# Finding the thickness of a film with (11-20) faces that gives NbN (WC type) its wanted density of states near the Fermi level

Which thickness of a film with (11-20) faces gives NbN (WC type) a density of states near the Fermi level of 0.457 states/eV per atom, within 0.008 states/eV per atom, is the question here, and calculations with PBE in SIESTA settle it. All calculations start from structures that PBEsol had already relaxed. Only the settings 5.9, 7.3, 8.8 and 10.3 Å enter the calculations, so the answer must come from among them.

We begin at 7.3 Å and obtain 0.559 states/eV per atom. We need a second point to find the direction, as the result is too high. At 5.9 Å, the calculation yields 0.619 states/eV per atom. The direction of the last step is wrong. A run at 10.3 Å, on the opposite side, gives 0.460 states/eV per atom. The value now falls within the tolerance, which ends the search after three runs.

For reference, the table below gives the full sequence of runs described so far.

| thickness (Å) | DOS within 0.2 eV of the Fermi level (states/eV per atom) |
|---|---|
| 7.3 | 0.559 |
| 5.9 | 0.619 |
| 10.3 | 0.460 |